**Searching crystals of two elements for a target mean nearest-neighbour distance**

The search covers 10 crystals of two elements and looks for a mean nearest-neighbour distance of 1.9769 Å ± 0.0300 Å. Each candidate gets its own r2SCAN+D4 calculation in the unnamed code.

For every candidate, the mean atomic mass is known in advance:

```
candidate,mean atomic mass (u)
InTe (R3m),121
LaSb (rock salt),130
CuBr (zinc blende),72
CdSe (P6_3mc),96
ZnTe (zinc blende),96
InSe (P6_3/mmc),97
MgF2 (rutile),21
MgSe (zinc blende),52
GaN (rock salt),42
LiH (rock salt),4
```

The choice follows a trend seen in earlier results for crystals of two elements. Those with a higher mean atomic mass mostly have a larger mean nearest-neighbour distance. We start with MgSe. Its mean nearest-neighbour distance comes out as 2.5668 Å. Since the value is too high, we choose LiH, whose mean atomic mass is lower at 4 u. Its result is 1.9933 Å. The result matches the target of 1.9769 Å within the tolerance. This is the crystal the search looks for.